For Li2TeO3 (Cc), the biaxial strain in the (100) plane giving a band gap of 2.691 eV, to within 0.007 eV, was sought through a series of calculations with PBE in GPAW 26.7.0. Before these calculations, all structures had been relaxed using LDA. The runs were restricted to the following settings: -1, -0.5, 0, +0.5 and +1 %.

At 0 %, the starting point, the result was 2.736 eV. With the result too high and no direction yet known, the next run was placed at −0.5 %. It gave 2.779 eV. A linear estimate from the last two runs gave about +0.52 %, and the calculation was therefore made at +0.5 %, the nearest setting, yielding 2.712 eV. From the last two runs, a linear estimate placed the target at roughly +0.81 %. The nearest setting available was +1 %, which gave 2.692 eV. This lay within the tolerance, and no further settings were tried.